Mean nearest-neighbour distance of LiAlO2 (R-3m) as a function of shear strain between [0001] and [1-100]

The shear strain between [0001] and [1-100] is sought at which LiAlO2 (R-3m) has a mean nearest-neighbour distance of 1.9552 Å, with a tolerance of 0.0009 Å. Calculations with PBEsol in VASP 6.6.1 decide the question. Only the settings 0, +1.12, +2.25 and +3.38 % can be computed.

The search begins at +2.25 %, where the value obtained is 1.9489 Å.

Result below target, direction unknown. Second run at +3.38 %: 1.9426 Å.

A straight line through the two most recent runs puts the target at roughly +1.1 %. The next run uses +1.12 %, the closest possible setting, and yields 1.9553 Å.

With this result the target of 1.9552 Å is reached within the tolerance, and the search stops.

All runs described above are listed below in the order in which they were made.

```
strain (%)	mean nearest-neighbour distance (Å)
2.25	1.9489
3.38	1.9426
1.12	1.9553
```